The task: find, among 10 crystals that contain cadmium, a crystal whose formation energy is -1.21 eV/atom, within 0.03 eV/atom. Each candidate gets its own PBE calculation in VASP. Previous calculations supply the mean nearest-neighbour distance for all candidates, which the table shows.

| candidate | mean nearest-neighbour distance (Å) |
|---|---|
| MgCd2SnO4 (P4mm) | 2.158 |
| Cd5TeSeS3 (Imm2) | 2.623 |
| Mg2BeCd2Te5 (R3m) | 2.720 |
| MgCd7O8 (P3m1) | 2.181 |
| Cs2Y2Cd2Te5Se (Amm2) | 3.015 |
| ZnCdTeSe (I2_12_12_1) | 2.605 |
| Nb4AlCdC2 (P-6m2) | 2.378 |
| MgCdF4 (Cmmm) | 2.061 |
| Cd4CF4 (I4/mmm) | 2.306 |
| CdPd (CsCl type) | 2.840 |

Among crystals that contain cadmium, a larger mean nearest-neighbour distance mostly goes with a higher formation energy, according to earlier results. This guides our next pick.

For Nb4AlCdC2, our first candidate, the formation energy is -0.48 eV/atom.

The value is too high. Next comes MgCdF4, whose mean nearest-neighbour distance of 2.061 Å is smaller, and it gives -2.83 eV/atom.

Joining the last two results with a straight line, we expect the target near a mean nearest-neighbour distance of 2.280 Å. The nearest candidate left is Cd4CF4, with 2.306 Å. It yields -1.16 eV/atom.

Since the value lies above the target, we move to a smaller mean nearest-neighbour distance and take MgCd7O8, at 2.181 Å. It yields -1.20 eV/atom.

This crystal meets the requirement, and we end the search.